Tuning the in-plane stress of Pt6Si2Ge (P-62m) by biaxial strain in the (0001) plane

At what biaxial strain in the (0001) plane is the in-plane stress of Pt6Si2Ge (P-62m) equal to 1.798 GPa, within 0.300 GPa? PBE calculations in GPAW give the answer. The available settings are -2, -1, +1 and +2 %, and no others can be run.

A run at -2 % yields -2.449 GPa.

The value so far is too low. Since more stretching needs more tensile stress, the next setting is -1 %. It gives -1.049 GPa.

A straight line through the two latest runs points to about +1.0 %. The run at +1 %, closest to it, gives 1.123 GPa.

A linear estimate from the last two runs puts the target near +1.6 %. The closest setting, +2 %, gives 2.457 GPa.

Between +1 % and +2 % the result crosses 1.798 GPa, yet neither setting lands within the tolerance. No setting in between is available. The nearest result is 2.457 GPa, from +2 %. Interpolating linearly gives about +1.5 %.